# Adjusting the density of AlGaO3 (R3m) by biaxial strain in the (0001) plane

Calculations with PBE+D4 in CP2K 2026.2 are carried out at several settings of biaxial strain in the (0001) plane in order to determine where the density of AlGaO3 (R3m) reaches 4.962 g/cm³, within 0.010 g/cm³. Calculations are available only at the following settings: -2, -1, 0, +1 and +2 %.

The search begins at 0 %, where the result is 4.890 g/cm³.
At this stage the result is too low. It is known that stretching a crystal usually lowers its density. The search therefore moves to -2 %, where the calculated value is 5.034 g/cm³.
Fitting a straight line to the two most recent runs gives an estimate of about -1.0 %. The nearest setting that can be used is -1 %, where the result is 4.963 g/cm³.
This result is within the tolerance, and the search ends after three runs.